### Crystals of space group Ama2: selection by band gap

Task: find which of 10 crystals of space group Ama2 has a band gap of 2.4 eV, within 0.1 eV. Band gap calculated one candidate at a time with PBEsol in Quantum ESPRESSO 7.5.

Candidates with their known mean atomic mass:

```json
[
  {"candidate": "Ga2PbO4", "mean atomic mass (u)": 59},
  {"candidate": "TaNbC2", "mean atomic mass (u)": 74},
  {"candidate": "Al2PbO4", "mean atomic mass (u)": 46},
  {"candidate": "CoCuAg2", "mean atomic mass (u)": 85},
  {"candidate": "In2PbO4", "mean atomic mass (u)": 72},
  {"candidate": "Ni2CuSn", "mean atomic mass (u)": 75},
  {"candidate": "LiHS", "mean atomic mass (u)": 13},
  {"candidate": "MgAg2GeS4", "mean atomic mass (u)": 55},
  {"candidate": "CdCu2GeTe4", "mean atomic mass (u)": 103},
  {"candidate": "SiGe", "mean atomic mass (u)": 50}
]
```

Guide for the search: in earlier results for crystals of space group Ama2, band gap mostly falls as mean atomic mass rises, a higher mean atomic mass going with a smaller band gap.

First candidate: LiHS. Band gap: 3.2 eV. Too high, so the search moves to a higher mean atomic mass. Al2PbO4, with 46 u, gives 3.9 eV. Al2PbO4 moved the result away from the target, against the rule of thumb. Mean atomic mass does not decide alone. Search continues. Since the result is too high, the next candidate has a higher mean atomic mass. This is In2PbO4, at 72 u, and it gives 2.4 eV. Accepted as the crystal looked for. Total: three runs.